A screen of crystals that contain lead by formation energy

Which of 16 crystals that contain lead has a formation energy of -1.62 eV/atom, within 0.10 eV/atom? The formation energy was calculated for one candidate at a time with PBE in Quantum ESPRESSO 7.5. The table below gives, for each candidate, the volume per atom obtained in earlier calculations.

\begin{tabular}{lrr}
\hline
candidate & structure & volume per atom (Å³) \\
\hline
LiPbBO4 & I-4 & 12.14 \\
CsPbCl3 & Amm2 & 36.70 \\
KCuPbN2 & P-4m2 & 20.17 \\
SiSn2Pb & P3m1 & 33.64 \\
Cd6PbS7 & R3m & 27.38 \\
ZrHfPb2O6 & P4/mmm & 14.55 \\
Sr4Zr2SnPbO12 & P4/m & 14.32 \\
K2Pb3P & R-3m & 32.37 \\
Zn2Hg3PbS6 & P3m1 & 25.73 \\
CaTi2PbO6 & Pmm2 & 13.59 \\
Pb5Te2Se3 & C2/m & 32.03 \\
Ni2HgPb & P-6m2 & 18.46 \\
LaAl2Pb2 & P-3m1 & 28.97 \\
NbAlPb2O6 & Pmm2 & 12.67 \\
CaHfTiPbO6 & P-42c & 12.84 \\
WPb3S6 & Fm-3m & 26.35 \\
\hline
\end{tabular}

Within crystals that contain lead, the volume per atom and the formation energy have mostly risen together in earlier results, those with a larger volume per atom having a higher formation energy. The next candidate is chosen accordingly.

For Cd6PbS7, the first candidate, the calculated formation energy is -0.59 eV/atom.

To lower the result, a candidate with a smaller volume per atom is needed. KCuPbN2, at 20.17 Å³, gives 0.75 eV/atom.

With KCuPbN2, the result departed from the target despite the rule of thumb. Other factors besides the volume per atom evidently play a part, and the search goes on. As the result exceeds the target, the search moves to a smaller volume per atom. The next candidate, LiPbBO4 (12.14 Å³), yields -1.67 eV/atom.

The result falls within the tolerance, so this crystal is the one that was looked for, and the search ends after three runs.